Here, r2SCAN+rVV10 calculations in VASP locate the biaxial strain in the (0001) plane that gives ZnSiN2 (R3m) a minimum direct gap of 1.121 eV to within 0.010 eV. The calculations use crystal structures relaxed beforehand with another method, PBE+D3(BJ). Only the settings -0.8, 0, +0.8 and +1.6 % are available for this search.

The search begins at +0.8 %, which yields 0.973 eV. Too low so far. Since one run cannot show the direction, the search tries +1.6 % next, which gives 0.891 eV. A straight line through the last two runs reaches the target at about −0.64 %. The nearest available setting is −0.8 %, and it gives 1.119 eV. The search stops at −0.8 %, which gives 1.119 eV and so meets the target. It needed three runs.